Using PBE in the unnamed plane-wave code, I search for the pressure that gives Si6GeSn (P-42m) a maximum zone-centre phonon frequency without LO shift of 461 cm⁻¹, with a tolerance of 1 cm⁻¹. Runs are possible at 0, 0.5, 1, 1.5 and 2 GPa, and at no settings outside this list.

My first run is at 1.5 GPa and gives 468 cm⁻¹. That is too high, and one run does not tell me which way to go, so I make a second run at 2 GPa. It gives 472 cm⁻¹. A straight line through the last two runs reaches the target at about 0.62 GPa. The nearest available setting is 0.5 GPa, which gives 461 cm⁻¹. This result is close enough to the target of 461 cm⁻¹, and I end the search after three runs.